In this protocol the pressure is varied until the density of Y8Te3SO8 (P4/mmm), calculated with PET-OMAD-S+D3(BJ) in UPET, matches 6.15 g/cm³ within 0.02 g/cm³. The setup permits computations at 0, 2, 4 and 8 GPa, and no further settings are included in the series.

Starting at 0 GPa, we obtain 6.02 g/cm³. As the current result is too low and pressure raises the density, the search continues on the side this indicates, with 4 GPa. That run gives 6.28 g/cm³.

From a straight line through the last two points, the target should lie at about 2.0 GPa. The closest setting that can be used is 2 GPa, which yields 6.14 g/cm³. With this value inside the tolerance, the search is complete after three runs.